We want to find the biaxial strain in the (0001) plane at which IrRu (WC type) has a Fermi velocity of 5.622 ×10⁵ m/s, give or take 0.020 ×10⁵ m/s. The runs use rev-vdW-DF2 in VASP. We can run the calculation at -3, -2, -1 and 0 %, and at no other setting.

At −3 %, the first calculation gives 5.786 ×10⁵ m/s.

Because the first run already sat at the end of the range and came out too high, every remaining setting lies on one side of it. We therefore continued with −1 % and obtained 5.507 ×10⁵ m/s.

The last two points, joined by a straight line, suggest about −1.8 %. We take the nearest available setting, −2 %, which gives 5.627 ×10⁵ m/s.

That is close enough to the target of 5.622 ×10⁵ m/s, and the search stops after three runs.